The strain along [0001] under uniaxial stress at which Si3GeC4 (P3m1) reaches a given mean nearest-neighbour distance

At what strain along [0001] under uniaxial stress does the mean nearest-neighbour distance of Si3GeC4 (P3m1) come to 1.902 Å, within 0.001 Å? This is answered by calculations with PBEsol, carried out in VASP 6.6.1. Calculations exist at -1.5, -0.75, 0, +0.75 and +1.5 %. Settings in between were not run.

At 0 %, the first calculation gives 1.895 Å. Because stretching a crystal usually moves its atoms apart, a value that is too low tells us which side to search next. The next setting is +1.5 %, with a result of 1.906 Å. From a straight line through the last two points, the target lies at about +0.95 %. The run at +0.75 %, which is closest to that, gives 1.902 Å. The result is within the tolerance, so the search stops here.

For reference, every run mentioned so far is collected in the following table in the order it was carried out.

```
strain (%)  mean nearest-neighbour distance (Å)
0                                         1.895
1.5                                       1.906
0.75                                      1.902
```